Adjustment of the minimum direct gap of Zn3SeS2 (P3m1) by variation of the biaxial strain in the (11-20) plane

It is to be determined at which biaxial strain in the (11-20) plane a minimum direct gap of 1.121 eV ± 0.020 eV is obtained for Zn3SeS2 (P3m1). PBE calculations are run in VASP for this. The runs are restricted to -2.4, -1.2, 0, +1.2 and +2.4 %.

At +1.2 %, a value of 1.272 eV is found in the first run. This is too high, and with one run it is not yet known which way to go. A second run is made at +2.4 %, giving 1.115 eV. The result lies close enough to the target, and no further runs are needed. In total, two runs were made.